The question for Ta2HgMo (Heusler) is at which pressure its maximum zone-centre phonon frequency without LO shift reaches 204.15 cm⁻¹, within 1.00 cm⁻¹. We answer it with PBEsol calculations in VASP. We can run the calculation at 0, 4, 8 and 12 GPa, but not at settings between these values.

The search begins at 0 GPa, with a result of 187.81 cm⁻¹. The first run already used the setting at the end of the range, and its value came out too low. Only settings on one side remain, so the next run used 4 GPa, which gave 194.37 cm⁻¹.

The change went the right way but fell short. Moving on to 8 GPa gives 200.76 cm⁻¹. Taking a straight line through the last two runs, we expect the target near 10.1 GPa. The run at 12 GPa, the nearest setting available, gives 206.55 cm⁻¹. No available setting meets the tolerance. The neighbours 8 GPa and 12 GPa bracket the target of 204.15 cm⁻¹, yet both miss it. Of the two, 12 GPa comes closest with 206.55 cm⁻¹, and interpolating linearly between them puts the target near 10.3 GPa.

The following table gives every run from this report, listed in the order in which it was done.

```
pressure (GPa)  max. phonon at Γ, no LO shift (cm⁻¹)
0                                             187.81
4                                             194.37
8                                             200.76
12                                            206.55
```